Search over biaxial strain in the (11-20) plane for a specified transverse speed of sound of NaTaN2 (R-3m)

The task is to find the biaxial strain in the (11-20) plane at which the transverse speed of sound of NaTaN2 (R-3m) reaches 3.674 km/s, to within 0.010 km/s. Calculations with PBEsol in Quantum ESPRESSO 7.5 are used to answer it. The settings that can be calculated are -2.4, -1.6, -0.8 and 0 %. Values in between cannot be run.

A first calculation at −1.6 % yields 3.648 km/s.

The result falls short of the target, but one run cannot show the trend. A second run at −0.8 % gives 3.590 km/s.

The last step went the wrong way, so the next run was at −2.4 %, on the other side. It gives 3.703 km/s.

The target of 3.674 km/s falls between the results for the neighbouring settings −2.4 % and −1.6 %. Neither is within tolerance, so the search closes with no setting found. The best available is −1.6 % at 3.648 km/s, and a straight-line estimate puts the target near −1.98 %.